For InAs (zinc blende), the biaxial strain in the (001) plane is varied until the density reaches 5.22 g/cm³, within 0.01 g/cm³. Each value comes from PBE in VASP. Only the settings -2, -1, 0, +1 and +2 % are available for runs.

A first run at 0 % yields 5.31 g/cm³. So far the result is too high. It is known that stretching a crystal usually lowers its density, so +1 % is the next setting to try. It gives 5.27 g/cm³.

A linear estimate from the last two points puts the target near +2.2 %. We run at +2 %, the closest setting, and get 5.22 g/cm³. This is within the tolerance, so the search ends.